Finding a crystal with a given bulk modulus among crystals that contain yttrium

I wanted to find which of 9 crystals that contain yttrium has a bulk modulus of 68.0 GPa, within 4.0 GPa, calculating the bulk modulus for one candidate at a time with PBEsol in VASP. For each candidate, the mean nearest-neighbour distance from earlier calculations is as follows.

```
candidate  structure  mean nearest-neighbour distance (Å)
YCdAg2       Heusler                                2.972
Li2YB2C       I4/mmm                                1.928
YCuTeO          Pmm2                                2.264
LaYP2O8        I-4m2                                1.690
YGa2InN4        P2/m                                2.160
Y2ScAlN4        Cmmm                                2.222
KYS2            R-3m                                2.841
YCd3           Fm-3m                                3.055
YAgS2           P3m1                                2.529
```

To choose among the candidates, I rely on earlier results for crystals that contain yttrium, which show that those with a larger mean nearest-neighbour distance mostly have a lower bulk modulus. I began with Li2YB2C, whose bulk modulus I calculated as 82.3 GPa. Since the value exceeds the target, I took YGa2InN4, whose mean nearest-neighbour distance is larger at 2.160 Å. The result was 158.4 GPa. For YGa2InN4 the value moved the wrong way, so the mean nearest-neighbour distance is only a rough guide. The search continued. Since the value exceeds the target, I took YCd3, whose mean nearest-neighbour distance is larger at 3.055 Å. The result was 68.9 GPa. This crystal is the one I was looking for.